Among 10 crystals of space group Pm, one with a volume per atom of 27.56 Å³, within 0.60 Å³, was sought. Candidates were calculated one after another with LDA, using CP2K. For all candidates, the mean atomic mass was known beforehand:

\begin{tabular}{lr}
\hline
candidate & mean atomic mass (u) \\
\hline
In3CuAg2Sn2 & 107.6 \\
Sn2Sb4Te5S3 & 104.2 \\
Al2GaInSb2As2 & 79.0 \\
ZnCd3Se4 & 89.8 \\
Sb2As2Te3Se3 & 101.3 \\
Zn2CdHgSe3S & 89.1 \\
ScAlGaInN4 & 39.1 \\
AlGa2InAs4 & 72.6 \\
Fe3NiAs4 & 65.7 \\
TiMoS4 & 45.3 \\
\hline
\end{tabular}

The choice of candidates followed earlier results for crystals of space group Pm, in which a higher mean atomic mass mostly came with a larger volume per atom.

First, Sn2Sb4Te5S3 was taken, giving a volume per atom of 28.27 Å³. The value lay above the target, so Sb2As2Te3Se3, with a lower mean atomic mass (101.3 u), followed. It gave 27.63 Å³. The search ended here, since this was the crystal that had been sought.